# The pressure of Ru (diamond) as a function of the volume per atom

Using BLYP in VASP, we seek the volume per atom for which the pressure of Ru (diamond) comes to -11.5 GPa, allowing a tolerance of 2.0 GPa. Only the settings 18.685, 21.233, 22.082 and 23.781 Å³ were available for the calculations, and any answer must be drawn from them.

At 21.233 Å³, the initial run gives 0.6 GPa. The value so far was too high. Because a smaller volume means a higher pressure, the next run used 22.082 Å³, which gave -4.6 GPa. Following a linear estimate of about 23.21 Å³ from the last two runs, we take the closest available setting, 23.781 Å³, which gives -12.0 GPa. This meets the target of -11.5 GPa within the tolerance, and the search stops.

For reference, the runs discussed so far are gathered below in the sequence in which they were performed.

| volume per atom (Å³) | pressure (GPa) |
|---|---|
| 21.233 | 0.6 |
| 22.082 | -4.6 |
| 23.781 | -12.0 |